## Finding the pressure that gives Lu2ScAlO6 (I4/m) a chosen band gap

The question is which pressure brings the band gap of Lu2ScAlO6 (I4/m) to 3.634 eV, within 0.005 eV. Calculations with PBE in CP2K answer it. The structures were relaxed beforehand with r2SCAN. The set of possible settings is limited to 0, 4, 8 and 16 GPa.

The first run, at 0 GPa, gives 3.662 eV. The first setting lay at the edge of the range. The resulting value was too high. The search could only continue in one direction. It continued with 8 GPa. The value there is 3.611 eV. Fitting a straight line to the last two points puts the target at about 4.4 GPa. The run at 4 GPa, the nearest option, gives 3.635 eV. This matches the target within the tolerance. The search ends here.